## Finding a target maximum zone-centre phonon frequency without LO shift among crystals that contain nitrogen

Search among 10 crystals that contain nitrogen for a maximum zone-centre phonon frequency without LO shift of 545.8 cm⁻¹, tolerance 3.0 cm⁻¹. Each candidate run separately with MACE-MPA-0 in MACE 0.3.16.

Each candidate's mean atomic mass is already available. Here it is.

```
candidate   structure  mean atomic mass (u)
In2PN            P3m1                    69
Mn2Fe2N          Cmmm                    47
Nb3WC2N2           Pm                    64
Ga3AlN4          P3m1                    37
HfTa3Cr2N6       Pmm2                    76
YScInN3            Pm                    48
Y2ScInN4           Cm                    49
YGaIn2N4           Pm                    56
Zr2Nb3CN4        Immm                    53
RuWCN            Pmm2                    78
```

For crystals that contain nitrogen, a higher mean atomic mass mostly goes with a lower maximum zone-centre phonon frequency without LO shift. That is from earlier results. We use it to pick the next candidate.

Started with HfTa3Cr2N6. Got 538.7 cm⁻¹. This is below the target, so a crystal with a lower mean atomic mass is next: Nb3WC2N2, with 64 u. It gives 546.3 cm⁻¹. This is the one. We stop here.